Which of the crystals of space group C2 has the wanted band gap

The candidates are 10 crystals of space group C2. The goal is a band gap of 2.836 eV, within 0.100 eV. We calculate the band gap of one candidate after another, with HSE06@PBE in GPAW 26.7.0. The crystal structures were relaxed beforehand with a different method, PBEsol.

Each candidate's mean atomic mass is known in advance. It is given below.

```
candidate    mean atomic mass (u)
Zn2Cd4Te3S3                  88.3
CsRbSnI3Br3                 106.4
HfSi5Ge6                     62.9
Si4C                         24.9
La4SeSO12                    47.7
Na3LiH8N4                     8.8
CdSi2PbO7                    44.3
Ga3SbAs2                     80.1
Al2Ga2SbAs3                  67.5
Ga3In2P5                     59.4
```

For crystals of space group C2, those with a higher mean atomic mass mostly have a smaller band gap. This guides the choice. The calculation for CsRbSnI3Br3 comes first. It gives a band gap of 1.383 eV. Below the target. The next candidate, Ga3SbAs2, has a lower mean atomic mass of 80.1 u. It gives 0.907 eV. Ga3SbAs2 went the wrong way, against the rule of thumb. The mean atomic mass alone does not decide the result. We continue. To bring the value up, CdSi2PbO7 is taken next, with a lower mean atomic mass of 44.3 u. It gives 2.841 eV. This crystal matches the target. The search ends.